Which of 14 crystals of space group P-4m2 has a Young's modulus of 125.1 GPa, within 5.0 GPa? To find out, I calculated the Young's modulus for one candidate at a time. I used PET-OMat-S in UPET. The next table shows one value per candidate. It is the volume per atom, taken from earlier calculations.

```
candidate        volume per atom (Å³)
Al2SbAs                         26.76
Ni3Pt3Pb2                       15.84
Zn2TeSe                         26.55
Si7Sn                           22.05
AlAgTe2                         31.47
Mn3Co3Ni2N2                     10.38
Zr4Hf2Ni3Pt3Ge6                 18.38
NiPd2RuGe2                      14.72
Gd2O3                           16.61
MgHgSe2                         28.83
Ce2FeRuSi2                      19.13
LuMgGa3In3                      21.93
Ni2BiBr                         21.99
Li12CrMoN8                       9.57
```

Earlier results for crystals of space group P-4m2 show a trend. Those with a larger volume per atom mostly have a lower Young's modulus. We use this to guide the choice.

I started with Zr4Hf2Ni3Pt3Ge6. The calculation gives 171.6 GPa. Since the value is too high, the search moves to a larger volume per atom. The next candidate is Si7Sn, with 22.05 Å³. It gives 122.1 GPa. The target of 125.1 GPa is met within the tolerance. The search over crystals took two runs.